This example asks at which biaxial strain in the plane normal to [001] the pressure of TiSi2 (Fddd) equals −3.3 GPa, to within 0.8 GPa. We answer it by calculations in the unnamed plane-wave code with PBE. Calculations are available only at the following settings: -4.33, -2.91, -0.52, -0.48 and +1.93 %.

Our starting point is −2.91 %, which gives 7.4 GPa. The value so far is too high. Since stretching a crystal lowers the pressure in it, the next setting should lie on the side this indicates, so we try −0.48 %. It gives 1.1 GPa. A straight line through the last two runs reaches the target at about +1.217 %. The nearest available setting is +1.93 %, which gives −3.6 GPa. This is within the tolerance of the target, so the search ends here.

The following table gathers every run from this section, in the order in which it was performed.

```
strain (%)	pressure (GPa)
-2.91	7.4
-0.48	1.1
1.93	-3.6
```